Can one of 15 crystals that contain lead reach a minimum direct gap of 0.73 eV? A match within 0.10 eV counts. We test candidates one after another with LDA, run in SIESTA. The crystal structures were relaxed beforehand with a different method, PBEsol. The mean atomic mass of every candidate is already known. The table lists it.

```
candidate     structure  mean atomic mass (u)
TaPb2PO6           Amm2                  72.2
ZrHfPb2O6            Pm                  78.0
Pb2SeS           P4/mmm                 131.4
Zr2Pb3S7         I4/mmm                  85.7
ZrTiPb2O6          Pmm2                  64.9
Zn2Pb3Se2S3         R3m                 100.6
ZrPb3O5          I4/mcm                  88.1
MgPbSeS            Pmm2                  85.6
PbTe          rock salt                 167.4
PbF2               Pnma                  81.7
SrTi2PbO6        P4/mmm                  48.7
HfPbO3             Pnma                  86.7
Pb2TeS             R-3m                 143.5
ZrHfPb2O6          Pmm2                  78.0
Cs2Pb2Br3Cl3       Pmmm                 102.6
```

Among crystals that contain lead, a higher mean atomic mass mostly goes with a smaller minimum direct gap, according to earlier results. The search uses this to pick the next candidate.

We start with SrTi2PbO6. The result is 2.00 eV. To bring the value down, we need a higher mean atomic mass. PbF2 has 81.7 u and gives 4.39 eV. The result for PbF2 moved away from the target, against the rule of thumb. So the mean atomic mass is not all that counts. The search goes on. To bring the value down, we need a higher mean atomic mass. PbTe has 167.4 u and gives 0.69 eV. So the search has found its crystal. It took three runs.